The aim is to find the strain along [110] under uniaxial stress at which the volume per atom of GaAs (zinc blende) reaches 22.80 Å³, within 0.03 Å³. This is determined by a series of PBEsol calculations in VASP. Calculations are available only at the following settings: -2.4, -1.2, 0, +1.2 and +2.4 %.

Starting at +2.4 %, one obtains 22.96 Å³.

So far the value is too high. It is known that stretching a crystal usually gives it more volume. The search therefore moves to 0 %, and the result is 22.67 Å³.

The last two results, joined by a straight line, point to about +1.1 %. Calculation at the nearest available setting, +1.2 %, returns 22.82 Å³.

This is within the tolerance around the target, and no further runs are needed. The search required three runs in total.